PBE calculations in SIESTA are used to find at which strain along [11-20] under uniaxial stress the minimum optical phonon frequency of Sb (R-3m) equals 99 cm⁻¹, within 1 cm⁻¹. The accessible settings are limited to 0, +0.5, +1 and +1.5 %, and no intermediate values can be run.

A first run at 0 % yields 106 cm⁻¹. With the first run at the end of the available range and its result too high, all remaining candidates lie on one side. +0.5 % is tried next and gives 102 cm⁻¹. Drawing a straight line through the last two results points to about +0.88 %. At +1 %, the nearest setting available, the result is 99 cm⁻¹. This is within the tolerance of the target, and the search ends.